Which of 12 films that contain magnesium has a surface energy of 0.69 J/m², to within 0.04 J/m²? Candidates are calculated one after another with PET-OMat-S in UPET.

The table below shows the mean nearest-neighbour distance of each candidate, as obtained in earlier calculations.

| candidate | crystal structure | film | mean nearest-neighbour distance (Å) |
|---|---|---|---|
| KMgNiIO6(11-20) | P312 | 5.2 Å | 2.0050 |
| MgFeCuMo(110) | P4mm | 7.5 Å | 2.5404 |
| MgAl2AgAu2(10-10) | P-3m1 | 15.5 Å | 2.6695 |
| Mg5In(10-10) | P-62m | 4.8 Å | 3.0919 |
| MgZnHgTe3(11-20) | P3m1 | 6.7 Å | 2.7126 |
| MgCd(110) | Pmma | 8.2 Å | 2.9994 |
| CaLi4MgSi2(11-20) | R3m | 6.7 Å | 2.6218 |
| BaMg2Sb2(10-11) | P-3m1 | 14.9 Å | 2.9727 |
| MgZn3O4(010) | Amm2 | 11.9 Å | 1.9369 |
| MgZr(11-20) | R-3m | 10.6 Å | 2.9993 |
| Mg2ZnNiSn2(11-20) | R3m | 6.5 Å | 2.6170 |
| MgAlPt2(001) | P2_1 | 5.0 Å | 2.5882 |

The search is guided by earlier results for films that contain magnesium: in these, a larger mean nearest-neighbour distance is mostly accompanied by a lower surface energy.

For the first candidate, MgZr(11-20), the calculation yields 1.24 J/m². With the value too high, Mg5In(10-10) is chosen next for its larger mean nearest-neighbour distance of 3.0919 Å. The calculation returns 0.69 J/m². This lies within the tolerance around the target of 0.69 J/m², so this crystal is the one sought. The search required two runs.